## Searching over thickness of a film with (11-20) faces for a target electron affinity in CsKPtBr3Cl3 (R3m)

For CsKPtBr3Cl3 (R3m) I wanted the thickness of a film with (11-20) faces at which the electron affinity reaches 4.5 eV, within 0.1 eV. I searched for it with HSEsol calculations in the unnamed code. All structures come from an earlier relaxation with PBE, and I used them as they were. Runs can be done at 3.7, 7.5, 11.2 and 15 Å and at no other setting.

I began with a run at 11.2 Å and got 4.7 eV.

The result lies above the target, but one run says nothing about the direction, so I added a run at 7.5 Å. That gave 4.5 eV. Since this lies within the tolerance, no further runs were needed. The search took two runs in total.